# Search among crystals of space group Pm that contain sulfur for a target band gap

We search 11 crystals of space group Pm that contain sulfur for a band gap of 2.1 eV, within 0.1 eV. Each candidate is calculated in turn with PBE in the unnamed code. For each candidate, the mean atomic mass is known in advance. The values are:

```
candidate      mean atomic mass (u)
Cd2SeS                        83.96
ZnHg5S6                      105.06
Al2GaTe2S2                    63.29
KNaH2SeS                      29.19
AlGa2In3Te4S4                 82.11
CdHg5Se5S                    128.52
In4TeS3                       85.38
Zn3Be2Te3SeS                  70.80
Zn4Cd4TeSe3S4                 75.24
Mg2ZnCdS4                     44.33
MgZnCd2S3O                    53.34
```

Earlier results for crystals of space group Pm that contain sulfur show that those with a higher mean atomic mass mostly have a smaller band gap. This guides the choice.

Zn3Be2Te3SeS is calculated first. The band gap is 0.6 eV. Too low. Next is KNaH2SeS, whose mean atomic mass is lower at 29.19 u. The result is 2.5 eV. Linear estimate: a mean atomic mass of about 37.95 u. Nearest candidate left: Mg2ZnCdS4, with 44.33 u. Result: 2.2 eV. This meets the target of 2.1 eV. The search ends here.